## Biaxial strain in the (100) plane needed for a given density in TaNbAsP (Imm2)

At what biaxial strain in the (100) plane is the density of TaNbAsP (Imm2) equal to 9.94 g/cm³, within 0.01 g/cm³? PBEsol calculations in GPAW give the answer. Runs are possible only at the following settings: -2.4, -1.6, -0.8 and 0 %.

At 0 % the result is 9.67 g/cm³. The current value is too low. It is known that stretching a crystal usually lowers its density. This points to -0.8 %, and the run there gives 9.76 g/cm³. A linear estimate from the last two runs puts the target near -2.40 %. The closest setting, -2.4 %, gives 9.94 g/cm³. The result lies within the tolerance, so no further run is needed.

All runs described above are collected here in the order of execution.

```
strain (%)  density (g/cm³)
0                      9.67
-0.8                   9.76
-2.4                   9.94
```